Which biaxial strain in the (0001) plane brings the mean nearest-neighbour distance of WMoN2 (P6_3/mmc) to 2.1826 Å? We accept results within 0.0010 Å. Each run is done with Quantum ESPRESSO 7.5 at the PBE level. Runs are only possible at -1.6, -0.8, 0, +0.8 and +1.6 %.

Starting point: 0 %. This gives 2.1760 Å. The search stands at a value that is too low. It is known that stretching a crystal usually moves its atoms apart. Following that, the next setting is +0.8 %. It gives 2.1821 Å. That is close enough to 2.1826 Å. We stop after two runs.